The aim was to find the biaxial strain in the (001) plane that brings the mean nearest-neighbour distance of AlInAsN (Pmm2) to 2.1506 Å, within 0.0010 Å. I calculated it with PBE in VASP 6.6.1. The answer has to come from runs at -1.5, -0.75, 0, +0.75 and +1.5 %, as I cannot run at any other setting.

The first run, at −1.5 %, gives 2.1343 Å. The current value is too low. From physics, stretching a crystal usually moves its atoms apart. The next setting is therefore 0 %, and there the value is 2.1451 Å. Taking the last two runs and joining them by a straight line gives about +0.76 % for the target. Running +0.75 %, the closest available, gives 2.1506 Å. I accepted this value, since it lies within the tolerance, and made no further runs.

For reference, I give every run in the table below, in the order of calculation.

| strain (%) | mean nearest-neighbour distance (Å) |
|---|---|
| −1.5 | 2.1343 |
| 0 | 2.1451 |
| 0.75 | 2.1506 |